The question is which of 10 crystals of space group P31m has a bulk modulus of 234.72 GPa, within 6.00 GPa. The bulk modulus is calculated for one candidate at a time with PET-MAD-S 1.6 in UPET.

From earlier calculations, the following values of mean nearest-neighbour distance are available for the candidates:

```
candidate    mean nearest-neighbour distance (Å)
Al2InB3N6                                 1.6654
Mg6SeS5                                   2.4614
GaB5P6                                    2.0001
Al9GaIn2N12                               1.9098
SiGe6Sn5                                  2.5496
Al5GaN6                                   1.8930
Si6Ge5C                                   2.1839
Ga5SbAs6                                  2.4895
TiMoC                                     2.1137
Al3Ga2InSb6                               2.6776
```

For crystals of space group P31m, earlier results indicate that the bulk modulus is mostly lower when the mean nearest-neighbour distance is larger. This trend was applied when selecting candidates.

Si6Ge5C is calculated first, and its bulk modulus comes out as 93.42 GPa. With the result below the target, Al2InB3N6 is calculated next, as its mean nearest-neighbour distance of 1.6654 Å is smaller. This yields 235.68 GPa. This crystal matches the target of 234.72 GPa within the tolerance and is taken as the result of the search.